In this protocol the effective electron mass of 9 crystals of space group Pm is calculated one crystal after the other with PBEsol in VASP 6.6.1 until one of them reaches 0.42 mₑ within 0.03 mₑ.

The following table lists the band gap of each candidate, as known from earlier calculations.

```
candidate	band gap (eV)
Al5GaSb3As3	0.505
GeSnS2	0.351
Li4H8IBr2ClO4	4.110
TiSi2SnO8	1.585
Y3Sc2B3N8	0.757
MnCdCu4Si2Se8	0.500
Zn3In2Si3N8	0.663
Li2H2SO	3.337
Mg2Ge5SnO8	1.027
```

Among crystals of space group Pm, a larger band gap has in earlier results mostly gone together with a larger effective electron mass. The search uses this to decide which candidate to try.

For Zn3In2Si3N8, with which the search opens, the result is 0.22 mₑ. To raise the value toward the target, a crystal with a larger band gap is chosen next: TiSi2SnO8, at 1.585 eV, which gives 1.10 mₑ. By a straight line through the last two results, the target lies near a band gap of 0.873 eV. Y3Sc2B3N8 comes closest among the rest (0.757 eV) and gives 0.44 mₑ. This lies within the tolerance around the target of 0.42 mₑ, so this crystal is the one sought, found after three runs.